## BAs (zinc blende): the strain along [110] under uniaxial stress at which a target mean nearest-neighbour distance is reached

The mean nearest-neighbour distance of BAs (zinc blende) is to be brought to 2.054 Å, within 0.001 Å, by choice of the strain along [110] under uniaxial stress. Runs at several settings are calculated with r2SCAN in VASP 6.6.1. Runs may be carried out at -2.25, -1.5, -0.75 and 0 %, and at no other settings.

A first run at 0 % gives 2.073 Å. Because stretching a crystal usually moves its atoms apart, a value that is too high indicates on which side the next setting should lie. The setting -1.5 % was taken and yielded 2.058 Å. A straight line through the last two runs reaches the target at about -1.90 %. The nearest available setting, -2.25 %, gives 2.051 Å. Between the neighbouring settings -2.25 % and -1.5 % the target of 2.054 Å is crossed, yet neither result falls within the tolerance. The best result, 2.051 Å, was obtained at -2.25 %. If a straight line is drawn between the two results, 2.054 Å is reached at about -1.93 %.